The pressure at which Sc2SeS2 (I-4m2) reaches a chosen minimum direct gap

At which pressure does the minimum direct gap of Sc2SeS2 (I-4m2) come to 0.42 eV, within 0.01 eV? This is determined here with WC calculations carried out in SIESTA 5.4.2. Runs can be carried out only at 0, 1.5, 3 and 6 GPa, so the answer has to be found among these settings.

At 6 GPa, the first run gives a value of 0.32 eV.

The search began at one of the two extreme settings, and the value obtained there was too low. This leaves only the settings on a single side as options, and 3 GPa was run next. It gave 0.42 eV. With this result the target of 0.42 eV is met within the tolerance, and the search ends.